Using VASP at the HSEsol level, we searched for the thickness of a film with (11-20) faces giving Cd2TeSe (P3m1) an ionisation energy of 6.241 eV, within 0.010 eV. The crystal structures had been relaxed beforehand with LDA. We can carry out calculations at 4.4, 6.6, 8.8 and 11 Å, and at no other settings.

At 11 Å the result is 5.988 eV. The opening run used the end setting and fell short. Only one side of the range is left to try, so the next run uses 8.8 Å, giving 6.130 eV. The result moved towards the target without reaching it. Going further, to 6.6 Å, gives 6.155 eV. The change was in the right direction but too small, so the next run is at 4.4 Å, giving 6.246 eV. This is close enough to 6.241 eV, and the search ends after four runs.